The aim was to find which of 14 crystals that contain hydrogen had a bulk modulus of 168.8 GPa, within 6.0 GPa. The bulk modulus was calculated for one candidate at a time with PBEsol in VASP.

Values of the volume per atom were available from earlier calculations for all candidates. They are collected in the table below.

```
candidate             volume per atom (Å³)
K4HBr3 (Pm-3m)                        33.5
TiNbH4 (P4/mmm)                        7.3
Li4HCl3 (Pm-3m)                       14.9
KPH2SeO3 (Cm)                         14.7
Li4H3Cl (Pm-3m)                       11.2
ScBiH6 (Fm-3m)                        16.6
Li4HI3 (Pm-3m)                        23.2
SrH2 (fluorite)                       16.2
Li2HSeCl (Imma)                       19.5
BaGaSiH (P3m1)                        19.9
AlFe3H (Pm-3m)                         9.6
K2HI (P4/mmm)                         37.0
Mg2AsH (P4/mmm)                       16.1
Li2H4BrClO2 (P2_1/m)                  11.5
```

Among crystals that contain hydrogen, a larger volume per atom mostly went with a lower bulk modulus in earlier results, and the search made use of this.

First, K4HBr3 was calculated, giving 15.2 GPa.

Since the value was too low, Li4H3Cl was calculated next, as its volume per atom of 11.2 Å³ was smaller. The result was 35.0 GPa.

The value fell short of the target, so the search moved to a smaller volume per atom, taking TiNbH4 (7.3 Å³). It gave 170.2 GPa.

The search ended here, since this crystal was the one being looked for.